The 13 crystals that contain platinum are searched for a volume per atom of 16.0 Å³, within 0.2 Å³, by calculating one candidate at a time with LDA in GPAW 26.7.0.

Each candidate's mean atomic mass is known beforehand and listed below.

| candidate | mean atomic mass (u) |
|---|---|
| Al2NiPt (Heusler) | 76.9 |
| PtSn (CsCl type) | 156.9 |
| AlCuAgPt (Pmmm) | 98.4 |
| Ca2Pt3O8 (R-3m) | 61.0 |
| PdPtSi2 (Pmc2_1) | 89.4 |
| TiPt3 (Cu3Au type) | 158.3 |
| SrPtTeO6 (P312) | 56.3 |
| Ni3PtSi3Ge (Pm) | 66.0 |
| Ga2PtRu (P4/mmm) | 108.9 |
| ZrPtSi (half-Heusler) | 104.8 |
| PtSiGe (half-Heusler) | 98.6 |
| AlPt (R-3m) | 111.0 |
| PtTe2 (CdI2 type) | 150.1 |

Among crystals that contain platinum, those with a higher mean atomic mass have mostly had a larger volume per atom in earlier results, and the choice of candidates follows this.

1. The first candidate is AlCuAgPt, with a volume per atom of 13.8 Å³.
2. Too low, hence a higher mean atomic mass. AlPt, at 111.0 u, gives 14.4 Å³.
3. A straight line through the last two points calls for a mean atomic mass of about 144.6 u. PtTe2, whose mean atomic mass is 150.1 u, comes nearest and gives 23.5 Å³.

Mean atomic mass of the wanted crystal, as inferred from the results and the search rule: between 111.0 u and 150.1 u. No untried candidate lies in this range, so the search stops here. The closest value, 14.4 Å³, belongs to AlPt.